The question is which pressure gives AlNi (CsCl type) a change in volume per atom of -3.566 %, to within 0.200 %, and it is answered by PBE calculations in VASP 6.6.1. Calculations are available only at 3, 6, 9 and 12 GPa, so the answer has to be chosen from among these settings.

The search opens with a run at 9 GPa, which gives -4.950 %. The value is below the target, but one run alone does not show the direction, so we try 3 GPa next and obtain -1.798 %. Drawing a straight line through the last two results, we expect the target near 6.4 GPa. We therefore run at 6 GPa, the closest available setting, and obtain -3.441 %. Since this lies within the tolerance of the target value, we stop here, having made three runs in total.

The following table gathers the runs from the steps above, kept in the sequence in which they were made.

```json
[
  {"pressure (GPa)": 9, "change in volume (%)": -4.950},
  {"pressure (GPa)": 3, "change in volume (%)": -1.798},
  {"pressure (GPa)": 6, "change in volume (%)": -3.441}
]
```